The task: find among 12 zinc-doped crystals one whose maximum gap near the Fermi level is 0.66 eV, within 0.04 eV. I worked through the candidates one at a time with r2SCAN in VASP 6.6.1.

Before choosing, it helps to look at the change in volume per atom of the candidates, which earlier calculations have already supplied. The table below gathers them.

| candidate | crystal structure | defect | change in volume (%) |
|---|---|---|---|
| AlGaAg2Te4 | I-4 | Zn-doped, cell of 32 atoms | -0.41 |
| YGa2N3 | P3m1 | Zn-doped, cell of 24 atoms | 0.51 |
| AlIn5As4P2 | Pmm2 | Zn-doped, cell of 24 atoms | -2.09 |
| CdSiAs2 | I-42d | Zn-doped, cell of 32 atoms | -1.28 |
| AlInAsP | P3m1 | Zn-doped, cell of 36 atoms | -0.30 |
| InCuSe2 | I-42d | Zn-doped, cell of 32 atoms | -1.75 |
| AlInSbAs | R3m | Zn-doped, cell of 28 atoms | -0.37 |
| AlSb | wurtzite | Zn-doped, cell of 36 atoms | -0.36 |
| Al4InAs2P3 | Imm2 | Zn-doped, cell of 30 atoms | -0.14 |
| GaIn3P4 | P-43m | Zn-doped, cell of 32 atoms | -0.18 |
| AlGaAg2Se4 | I-4 | Zn-doped, cell of 32 atoms | -0.12 |
| Al3Ga2As5 | R3m | Zn-doped, cell of 30 atoms | -0.18 |

Among zinc-doped crystals, earlier results suggest that a larger change in volume per atom mostly goes with a larger maximum gap near the Fermi level. That gave me a way to choose. The search opens with Zn-doped Al3Ga2As5, whose maximum gap near the Fermi level turns out to be 1.31 eV. Since the value is too high, I chose Zn-doped CdSiAs2, with a change in volume per atom of -1.28 %, which is smaller. The result is 1.12 eV. That is too high, so next comes a crystal with a smaller change in volume per atom: Zn-doped AlIn5As4P2, with -2.09 %. It gives 0.67 eV. That meets the target of 0.66 eV, so this crystal is the one.